Finding a target ionisation energy within films that contain silicon

Here I try to find, out of 10 films that contain silicon, one whose ionisation energy is 8.0 eV within 0.1 eV. Each candidate is calculated separately with PW91 in GPAW. The calculations start from structures previously relaxed with PBEsol. The band gap of each candidate is known from earlier calculations and is listed below.

| candidate | crystal structure | film | band gap (eV) |
|---|---|---|---|
| Si5Sn(010) | Imm2 | 17.8 Å, H-capped | 0.52 |
| Si2Te3O10(001) | – | 9 Å, Si at the surface | 3.34 |
| Si7C(010) | Cm | 3.6 Å | 0.72 |
| Si3N4(0001) | P6_3/m | 7.3 Å | 1.96 |
| SiO2(0001) | P3_221 | 5.4 Å | 3.71 |
| TiSiC2(11-20) | P3m1 | 9.7 Å | 0.96 |
| Si3Ge2Sn(010) | Imm2 | 4.0 Å, H-capped | 1.52 |
| SnSiO4(010) | Cmmm | 6.4 Å | 1.62 |
| Si3GeSn2(100) | Imm2 | 8.2 Å, H-capped | 0.99 |
| Si2GeC(100) | Pmn2_1 | 10.2 Å | 0.31 |

Among films that contain silicon, those with a larger band gap have mostly shown a higher ionisation energy in earlier results. I relied on this when selecting candidates.

1. Si5Sn(010) comes first, and its ionisation energy is 4.3 eV.
2. The last result falls short, so I turn to SiO2(0001), whose band gap of 3.71 eV is larger. This gives 8.0 eV.

This crystal meets the target of 8.0 eV, which ends the search.